Tuning the band gap of Y3Sc2InN6 (P2/m) by strain along [100] under uniaxial stress

The question for this entry: at which strain along [100] under uniaxial stress does the band gap of Y3Sc2InN6 (P2/m) reach 0.63 eV, within 0.01 eV? We answer it with PBE calculations in CP2K. Only -1.5, -0.75, 0, +0.75 and +1.5 % are available as settings for a run.

Starting point: 0 %, which gives 0.59 eV. Below target. To learn which way the value moves, we run at -0.75 % as well and obtain 0.55 eV. The linear estimate from the two latest results is about +0.75 %. At +0.75 %, the nearest available setting, the result is 0.61 eV. Drawing a straight line through the last two points puts the target near +1.25 %. So we go to +1.5 %, which gives 0.63 eV. That is close enough to 0.63 eV to count, so the search ends after four runs.